The aim of this search is to find the biaxial strain in the (001) plane at which the volume per atom of Ti2ZnPd (P4/mmm) reaches 15.35 Å³, within 0.01 Å³. The question is answered with r2SCAN calculations in the unnamed code. Runs can be carried out only at -3, -2, -1 and 0 %, so the answer has to be found among these settings.

Starting at −2 %, the calculation returns 15.29 Å³. So far the value is too low. Since stretching a crystal usually gives it more volume, the next setting should lie on the side that corrects this, and −1 % was chosen. It gave 15.36 Å³. The value now agrees with the target of 15.35 Å³ within the tolerance, and the search is complete after two runs. If the results are interpolated, the setting for exactly 15.35 Å³ comes out at roughly −1.14 %.